At which share of Ge replaced by Si does the formation energy of Pd2Ge (P-62m) reach -0.69 eV/atom, within 0.01 eV/atom? To answer this I ran calculations with PET-OMat-S in UPET. As it stands, we can compute results at 0, 33.3, 66.7 and 100 % and at no other settings.

I began at 0 %, which gave -0.53 eV/atom. With the extreme setting of the first run giving too high a result, every remaining candidate lay on a single side of it. Of these, 66.7 % was tried next, and the calculation returned -0.65 eV/atom.

Drawing a straight line through the last two results, one arrives at about 89 %. The closest setting available is 100 %, and it gave -0.69 eV/atom. With this result the target is met within the tolerance, after three runs.